**Selecting a crystal from crystals of space group R3m by its effective hole mass**

In this protocol the effective hole mass of 12 crystals of space group R3m is calculated one crystal after the other with PBEsol in GPAW 26.7.0 until one of them reaches 0.90 mₑ within 0.03 mₑ. The table below gives, for each candidate, the band gap obtained in earlier calculations.

```json
[
  {"candidate": "ZrHfSn2O6", "band gap (eV)": 2.657},
  {"candidate": "AlCuAsCl", "band gap (eV)": 0.982},
  {"candidate": "Al8SbAs3P4", "band gap (eV)": 0.727},
  {"candidate": "Cs2HfI3Cl3", "band gap (eV)": 2.443},
  {"candidate": "LiAlTe2", "band gap (eV)": 0.333},
  {"candidate": "BeHgS2", "band gap (eV)": 0.850},
  {"candidate": "ZrTiPb2O6", "band gap (eV)": 2.536},
  {"candidate": "VInC2", "band gap (eV)": 0.613},
  {"candidate": "TaCu3SeS3", "band gap (eV)": 1.761},
  {"candidate": "NaCNO", "band gap (eV)": 4.418},
  {"candidate": "MgPbSeS", "band gap (eV)": 0.646},
  {"candidate": "LaInTeSe", "band gap (eV)": 0.484}
]
```

The choice of candidate follows a trend seen in earlier results for crystals of space group R3m: where the band gap is larger, the effective hole mass is mostly larger as well.

The search starts with LiAlTe2, whose effective hole mass is calculated to be 0.47 mₑ.

The result is below the target, so we continue with AlCuAsCl, a candidate with a larger band gap (0.982 eV), and obtain 0.33 mₑ.

The calculation for AlCuAsCl does not follow the rule of thumb and leaves the value further from the target. The band gap is therefore not the sole factor, and the search continues. Because the last result is too low, we move to Cs2HfI3Cl3, whose band gap of 2.443 eV is larger. The calculation yields 0.68 mₑ.

To raise the value toward the target, a crystal with a larger band gap is chosen next: ZrHfSn2O6, at 2.657 eV, which gives 0.89 mₑ.

After four runs, ZrHfSn2O6 is found to meet the target of 0.90 mₑ, with a value of 0.89 mₑ.